# Notes on share of Ca replaced by Sn and the target volume per atom of Ca2Ta2O7 (Fd-3m)

The volume per atom of Ca2Ta2O7 (Fd-3m) should come to 12.89 Å³ (tolerance 0.03 Å³). The share of Ca replaced by Sn is varied, and each setting is calculated with PBEsol in VASP. We can set up runs at 0, 25, 50, 75 and 100 % and at no other setting.

The first setting tried is 75 %, which gives 13.38 Å³. With the value above target, the next run goes to 25 % to see the trend. It gives 13.03 Å³.

Straight-line estimate: 5 %. The run at 0 %, nearest to it, yields 12.87 Å³. Close enough to 12.89 Å³. Stopped after three runs.